The exercise asked which of 12 crystals of three elements had a density of 6.06 g/cm³, within 0.20 g/cm³. The density was calculated with PBE in VASP 6.6.1, one candidate at a time.

The mean atomic mass of each candidate was already known and was listed in the table below.

\begin{tabular}{lrr}
\hline
candidate & structure & mean atomic mass (u) \\
\hline
Zr2Nb3N5 & R-3m & 53.12 \\
Al3P2N & P3m1 & 26.15 \\
Nb6GaPb & Pm-3 & 104.29 \\
ZrFe2Si2 & I4/mmm & 51.82 \\
LiNiO2 & Fd-3m & 24.41 \\
Mg2AgAu & Heusler & 88.36 \\
W3MoO12 & P4 & 52.47 \\
FePdSn2 & P6/mmm & 99.92 \\
Hf2Ti3N5 & I4/mmm & 57.06 \\
ZrAl2Ge & Pmm2 & 54.45 \\
AlGa2Sb3 & Cc & 88.62 \\
LaZnNi2 & P6\_3/mmc & 80.42 \\
\hline
\end{tabular}

Earlier data on crystals of three elements showed a higher mean atomic mass mostly paired with a higher density. The next candidate was chosen with this in mind.

The search started with Zr2Nb3N5. Its density was 7.81 g/cm³.

Being too high, the result led to the choice of Al3P2N, a crystal with a lower mean atomic mass of 26.15 u, which yielded 2.53 g/cm³.

Drawing a straight line through the last two results, we estimated that the target lay at a mean atomic mass of about 44.18 u. The closest remaining candidate was ZrFe2Si2 (51.82 u), which gave 6.23 g/cm³.

This crystal met the target within the tolerance, and the search ended after three runs.